**A scan over the pressure to reach a wanted lattice parameter a for Al3As2P (P3m1)**

We want to find the pressure that brings the lattice parameter a of Al3As2P (P3m1) to 3.9367 Å, give or take 0.0030 Å, using r2SCAN+D3(BJ) in GPAW. Runs can be done at 0, 1, 2, 3 and 4 GPa, but not at any setting in between or beyond.

A first calculation at 0 GPa yields 3.9532 Å. The current result is too high. Given that pressure usually shortens the lattice parameters, the setting 2 GPa is the sensible next step, and it yields 3.9230 Å. From a straight line through the two latest results, the target should be reached at about 1.1 GPa. Running at 1 GPa, the nearest option, gives 3.9377 Å. This result is close enough, so no further runs are needed.